The task is to find the biaxial strain in the (0001) plane that brings the mean nearest-neighbour distance of TiSn2Se3S3 (P3m1) to 2.595 Å, within 0.001 Å, with rev-vdW-DF2 calculations in Quantum ESPRESSO. Calculations are available only at -2.4, -1.6, -0.8 and 0 %.

A first calculation at 0 % gives 2.603 Å.

The result is too high, and because stretching a crystal usually moves its atoms apart, the search moves to -0.8 %, where the value is 2.595 Å.

The result meets the target of 2.595 Å within the tolerance, so the search stops here.